Finding the biaxial strain in the (010) plane at which MnAlIn (Fmmm) reached a chosen volume per atom

The aim of this part was to find the biaxial strain in the (010) plane at which the volume per atom of MnAlIn (Fmmm) reached 17.39 Å³, within 0.05 Å³. To answer this, calculations were run with PBEsol in VASP 6.6.1. We were able to run the calculations at -2.4, -1.6, -0.8 and 0 % and at no other settings.

The search began at -1.6 %, with a result of 17.26 Å³. At this point the value was too low. From physics, stretching a crystal usually gives it more volume. Following this, -0.8 % was run next and gave 17.49 Å³. The search stopped with no setting inside the tolerance. Between the neighbouring settings -1.6 % and -0.8 % the result passed 17.39 Å³, but neither point was near enough. The closest was -0.8 %, which gave 17.49 Å³. Drawing a straight line between the two results gave roughly -1.15 % for the target.